This entry records a search for the pressure at which CsVN2 (Fd-3m) has a minimum direct gap of 1.25 eV, to within 0.03 eV. All runs use r2SCAN in the unnamed plane-wave code. No settings other than -2, -1, 0, 1.8, 4.2, 18, 30, 45 and 60 GPa could be computed in this series.

Starting at 18 GPa, the calculation yielded 1.01 eV.
As the value is too low and the direction is not yet known, a second point was calculated at 0 GPa. The result was 0.79 eV.
According to a linear estimate based on the last two runs, the target lies at about 37.6 GPa. The nearest possible setting is 45 GPa, and it gave 1.25 eV.
The result agrees with the target of 1.25 eV within the tolerance, so no further runs are needed. The search took three runs.

The runs described above are listed below in the order in which they were carried out.

```
pressure (GPa)  minimum direct gap (eV)
18                                 1.01
0                                  0.79
45                                 1.25
```